The question was which of 15 crystals that contain oxygen would reach a transverse speed of sound of 4.4 km/s, to within 0.1 km/s. To answer it, the transverse speed of sound was calculated for one candidate after another with SevenNet-0, using SevenNet.

The known mean atomic mass of the candidates is listed in the next table.

```
candidate,structure,mean atomic mass (u)
NaFe4BiO8,R3m,41.67
NaLiAl2Si4O12,C2,19.41
ScAlGa2O6,R3,30.74
MgHfO3,R-3,50.16
ZnSiO3,Ibam,28.29
Sc2In4O9,Cm,46.21
CaTa2O6,P4_2/mnm,55.33
ScAlO3,Imma,23.99
Y2AlInO6,R3,41.56
Zr2TaRuO8,Imm2,49.37
Zr4HfC2O3,R-3m,61.54
K2Si2Sn2O7,P-3m1,37.21
Cr3FeCo2O8,R-3m,32.69
NiP2O6,P-31m,24.07
Sc2TaNbO8,P2,40.98
```

The choice was guided by earlier results for crystals that contain oxygen, in which a higher mean atomic mass was mostly found together with a lower transverse speed of sound.

For the first candidate, Cr3FeCo2O8, the transverse speed of sound was 3.0 km/s. Since the result was below the target, I moved to a lower mean atomic mass and took NaLiAl2Si4O12 (19.41 u). This gave 4.8 km/s. From a straight line through the last two results, the target corresponded to a mean atomic mass of about 22.36 u. Among the candidates left, ScAlO3 was nearest at 23.99 u. Its result was 4.6 km/s. The last two results, joined by a straight line, pointed to a mean atomic mass of about 28.57 u. The next candidate was therefore ZnSiO3, with 28.29 u, and it gave 3.0 km/s. A linear estimate from the last two results placed the target at a mean atomic mass of about 24.53 u. The nearest candidate left was NiP2O6 (24.07 u), which gave 4.4 km/s. This was the crystal that was being looked for, so the search ended.